This section describes a search for the strain along [001] under uniaxial stress that brings the volume per atom of Th2CeO6 (Immm) to 14.285 Å³, with a tolerance of 0.008 Å³. All runs use r2SCAN in the unnamed code. Only the settings -1.6, -0.8, 0, +0.8 and +1.6 % are available for runs.

The first run is made at 0 % and gives 14.244 Å³.

So far the result is too low. It is known that stretching a crystal usually gives it more volume. The search is therefore moved to +0.8 %, and 14.289 Å³ is obtained.

This result is accepted as within the tolerance, and the search is concluded.

An exact value of 14.285 Å³ is expected at roughly +0.729 %, as estimated by interpolation between runs.